The biaxial strain in the (010) plane is sought at which the density of SnSe (Cmcm) comes to 5.955 g/cm³, to within 0.010 g/cm³. Runs use rev-vdW-DF2 with Quantum ESPRESSO 7.5. The entries for this crystal cover -0.8, 0, +0.8 and +1.6 % and no other settings.

At 0 %, the starting point, the result is 6.121 g/cm³.

The last result is too high. As stretching a crystal usually lowers its density, the next candidate is +1.6 %, whose run gives 5.950 g/cm³.

This satisfies the tolerance. No more settings are tried.

Interpolation between the runs puts the exact value of 5.955 g/cm³ at about +1.553 %.